The aim is to find the biaxial strain in the (0001) plane at which the band gap of SrZrN2 (R-3m) reaches 0.701 eV, within 0.010 eV. Calculations with r2SCAN in VASP answer this. The search is restricted to 0, +1.2, +2.4 and +3.6 %, since runs are possible at these settings alone.

The first run, at +3.6 %, gives 0.763 eV. The first run was made at an extreme setting. Its result was too high. This left only the settings on one side as candidates. The next choice was +2.4 %, which gave 0.721 eV. A larger step in the same direction is needed. The run at 0 % gives 0.612 eV. Since the results at 0 % and +2.4 % bracket the target, +1.2 % is chosen next. It yields 0.671 eV. The target of 0.701 eV lies between the results for +1.2 % and +2.4 %. These two settings are neighbours among those available. Neither result lies within the tolerance. The closer of the two is +2.4 %, with 0.721 eV. A straight line between the two results reaches the target at about +1.9 %.